The target is a birefringence of 0.0293 for ThO2 (fluorite). A deviation of up to 0.0040 is acceptable. We change the biaxial strain in the (001) plane and calculate with PBEsol+D3(BJ)-ATM in the unnamed plane-wave code. Keep in mind that only a few settings are available. They are -2, -1, 0, +1 and +2 %.

At -2 %, the first calculation yields 0.0381. The first run sat at one end of the range of settings, and its result came out too high. That leaves settings on one side only. The next run, at 0 %, gives 0.0000.

The target lies between the results at -2 % and 0 %. So we try -1 %, which lies between them. It gives 0.0187. No setting hits the target this time. The neighbours -2 % and -1 % give results on either side of 0.0293. Neither is within the tolerance. The nearer one is -2 %, at 0.0381. If we join the two results with a straight line, it reaches the target at about -1.5 %.